Consider 13 caesium-doped crystals. Using PBE in VASP, we calculate the maximum gap near the Fermi level candidate by candidate until one reaches 2.141 eV within 0.200 eV. We start from what earlier calculations have already established, namely the distance to the site's neighbours of each candidate, given in the table that follows.

```
candidate   crystal structure                                                                defect  mean distance to neighbours (Å)
Rb2KGaF6                Fm-3m                                            Cs-doped, cell of 40 atoms                             2.67
RbScCdN2                P-4m2                                            Cs-doped, cell of 30 atoms                             3.26
K2AgAs                   Cmcm                                            Cs-doped, cell of 32 atoms                             3.83
KNbSO2                   P4mm                                            Cs-doped, cell of 30 atoms                             3.16
BaSrO2                 P4/mmm                                            Cs-doped, cell of 32 atoms                             2.86
RbNaH2                 P4/mmm                                            Cs-doped, cell of 32 atoms                             2.90
K2MgZnF6                Fm-3m                                            Cs-doped, cell of 30 atoms                             2.97
BaTiO3                    R3m  Cs-doped, −1.6% biaxial strain in the (0001) plane, cell of 35 atoms                             2.93
Ba2SrZr3O9              P-3m1                                            Cs-doped, cell of 30 atoms                             3.05
Ba2ZrHfO6               Fm-3m                                            Cs-doped, cell of 40 atoms                             3.08
RbLuSe2                  R-3m                                            Cs-doped, cell of 28 atoms                             3.49
KNaTiF6                 F-43m                                            Cs-doped, cell of 36 atoms                             3.09
BaMg2Bi2                P-3m1                                            Cs-doped, cell of 30 atoms                             3.71
```

Earlier results for caesium-doped crystals show that distance to the site's neighbours and maximum gap near the Fermi level mostly move in opposite directions, so that a larger distance to the site's neighbours tends to go with a smaller value of maximum gap near the Fermi level. We use this to guide the choice among the candidates.

For Cs-doped K2MgZnF6, our first candidate, the result is 5.398 eV. This is too high, so we turn to a crystal with a larger distance to the site's neighbours: Cs-doped RbLuSe2, whose distance to the site's neighbours is 3.49 Å. It gives 2.018 eV. With this result the search ends, since the crystal matches the target of 2.141 eV.